For K2SnCl6 (P2_1/c), which biaxial strain in the (010) plane gives a volume per atom of 28.312 Å³, within 0.030 Å³? We answer this with calculations in VASP 6.6.1, using r2SCAN. Runs are possible at 0, +0.8, +1.6 and +2.4 % and at no other settings.

At +0.8 %, the starting point, the result is 28.475 Å³. The current value is too high. It is known that stretching a crystal usually gives it more volume, so the appropriate next step is 0 %, for which the value is 28.306 Å³. This is within the tolerance of the target, and the search is complete. To reach 28.312 Å³ exactly, interpolation between the runs suggests a setting of about +0.028 %.